Aim: to find which of 10 films that contain phosphorus has a surface energy of 2.42 J/m², within 0.08 J/m². The surface energy is calculated with PBE in GPAW, one candidate at a time.

Earlier calculations give the following values of mean nearest-neighbour distance for the candidates.

<table>
<tr><th>candidate</th><th>crystal structure</th><th>film</th><th>mean nearest-neighbour distance (Å)</th></tr>
<tr><td>Al2AsP(100)</td><td>P-4m2</td><td>13.9 Å</td><td>2.4061</td></tr>
<tr><td>Nb2AsP(100)</td><td>Imm2</td><td>10.2 Å</td><td>2.5054</td></tr>
<tr><td>NbVAsP(100)</td><td>Imm2</td><td>6.6 Å</td><td>2.4198</td></tr>
<tr><td>TaAsP(001)</td><td>P2/m</td><td>12.0 Å</td><td>2.4991</td></tr>
<tr><td>CsMn2P2(101)</td><td>I4/mmm</td><td>7.4 Å</td><td>2.5143</td></tr>
<tr><td>BaPSe3(010)</td><td>P2_1/c</td><td>12.2 Å</td><td>2.4386</td></tr>
<tr><td>Li3P(11-20)</td><td>P6_3/mmc</td><td>6.3 Å</td><td>2.4157</td></tr>
<tr><td>Co2ReWP2(100)</td><td>Pmn2_1</td><td>3.8 Å</td><td>2.2908</td></tr>
<tr><td>K3P(0001)</td><td>P6_3/mmc</td><td>5.1 Å</td><td>3.4167</td></tr>
<tr><td>MnP(100)</td><td>Pnma</td><td>10.4 Å</td><td>2.2876</td></tr>
</table>

Among films that contain phosphorus, earlier calculations indicate that a larger mean nearest-neighbour distance usually goes with a lower surface energy, and the search is guided accordingly.

First to be calculated is TaAsP(001), with 2.15 J/m². This is too low, so a crystal with a smaller mean nearest-neighbour distance is taken next: Al2AsP(100), with 2.4061 Å. It gives 0.80 J/m². The result for Al2AsP(100) moved away from the target, contrary to the working rule, so the mean nearest-neighbour distance is not all that counts. The search continues. Since the value lies below the target, MnP(100) is chosen for its smaller mean nearest-neighbour distance of 2.2876 Å. Its result is 2.43 J/m². That identifies the crystal in question, and the search stops here.